Search over thickness of a film with (100) faces for a target surface energy of ZrO2 (Pca2_1)

For ZrO2 (Pca2_1), the thickness of a film with (100) faces is varied until the surface energy comes to 1.368 J/m² within 0.008 J/m². Method: PBEsol, program: VASP. Runs are possible only at the following settings: 5.3, 7.9, 10.5 and 13.1 Å.

The search begins at 10.5 Å, which gives 1.406 J/m².

Result too high. A second setting, 7.9 Å, is tested to fix the direction. It gives 1.364 J/m².

This is within the tolerance, and the search ends.